## Finding the share of Te replaced by Se at which TaVTe8 (P422) reaches a set maximum atomic spin moment

At which share of Te replaced by Se does the maximum atomic spin moment of TaVTe8 (P422) reach 0.82 μB, within 0.01 μB? I answer this with TPSS calculations in VASP. I took the structures from an earlier relaxation with PBE. Calculations can be run at 0, 37.5, 50, 87.5 and 100 %, but not at values in between or beyond these.

My first run is at 50 % and gives 0.76 μB.

The value is below the target. With a single run I cannot tell which direction raises it, so I try 100 % next and get 0.68 μB.

A straight line through the last two runs reaches the target at about 13 %. The nearest available setting is 0 %, which gives 0.89 μB.

From the last two runs, a linear estimate gives roughly 33 %. I use 37.5 %, as close as the settings allow, and get 0.82 μB.

The search is complete after four runs, as the result falls within the tolerance.